To find a crystal among 12 titanium-doped crystals that contain carbon whose change in volume per atom equals -1.7 % within 0.1 %, we calculated the change in volume per atom candidate by candidate using PBE in VASP 6.6.1. Earlier calculations provide the distance to the site's neighbours for each candidate, and these values are collected in the following table.

| candidate | crystal structure | defect | mean distance to neighbours (Å) |
|---|---|---|---|
| ZrHfC2 | R-3m | Ti-doped, cell of 28 atoms | 2.2810 |
| YB2C2 | P4/mbm | Ti-doped, cell of 40 atoms | 2.6506 |
| HfTaNbC3 | I4mm | Ti-doped, cell of 30 atoms | 2.2411 |
| ZrHf2BC2 | P3m1 | Ti-doped, cell of 24 atoms | 2.3119 |
| Ta5NbC6 | P2/m | Ti-doped, cell of 24 atoms | 2.2192 |
| HfNbC2 | Pmmm | Ti-doped, +0.8% biaxial strain in the (100) plane, cell of 32 atoms | 2.2482 |
| NbW2CN2 | P3m1 | Ti-doped, cell of 24 atoms | 2.2578 |
| Hf3TaC2N2 | R-3m | Ti-doped, cell of 32 atoms | 2.2445 |
| ZrWC | P3m1 | Ti-doped, cell of 27 atoms | 2.1811 |
| TaVC2 | R-3m | Ti-doped, cell of 28 atoms | 2.1774 |
| YC2 | Immm | Ti-doped, +1% biaxial strain in the (100) plane, cell of 24 atoms | 2.5159 |
| TaSiC2 | P3m1 | Ti-doped, +1.5% biaxial strain in the (0001) plane, cell of 32 atoms | 2.0725 |

The choice of candidates was guided by earlier results for titanium-doped crystals that contain carbon, in which a larger distance to the site's neighbours mostly goes together with a smaller change in volume per atom.

The initial calculation, for Ti-doped ZrHfC2, gives -1.2 %.

The value exceeds the target, and we therefore selected Ti-doped ZrHf2BC2, whose distance to the site's neighbours of 2.3119 Å is larger. Its calculation gives -1.7 %.

Ti-doped ZrHf2BC2 meets the target with -1.7 %, after two runs in total.